# Selection among crystals with the cubic perovskite structure by Young's modulus

Calculations with LDA in GPAW 26.7.0 are carried out on 10 crystals with the cubic perovskite structure, one at a time, to find one with a Young's modulus of 277 GPa, within 10 GPa.

Values of the volume per atom from earlier calculations are available for each candidate and are shown in the table below.

```
candidate,volume per atom (Å³)
BaSnO3,13.583
BaPbO3,15.157
CsPbBr3,38.227
CsPbI3,46.073
BaGeO3,11.715
SrHfO3,13.491
RbNiF3,12.395
PbTiO3,11.746
CaTlCl3,27.777
CaGeO3,10.225
```

Earlier results for crystals with the cubic perovskite structure show that those with a larger volume per atom mostly have a lower Young's modulus. This relation is used to guide the choice of candidates. For BaGeO3, the first crystal considered, the calculation gives 316 GPa. The value lies above the target. The search therefore moves to BaPbO3, whose volume per atom of 15.157 Å³ is larger, and obtains 186 GPa. A linear estimate from the two most recent results puts the target near a volume per atom of 12.748 Å³. The nearest remaining candidate is RbNiF3 (12.395 Å³), which yields 134 GPa. For RbNiF3, the value departs from the target rather than approaching it. This indicates that other factors besides the volume per atom play a role. The search goes on. As the result is too low, a candidate with a smaller volume per atom is taken next. For PbTiO3 (11.746 Å³), the calculation gives 269 GPa. With this result the search is complete after four runs. The crystal matches 277 GPa within the tolerance.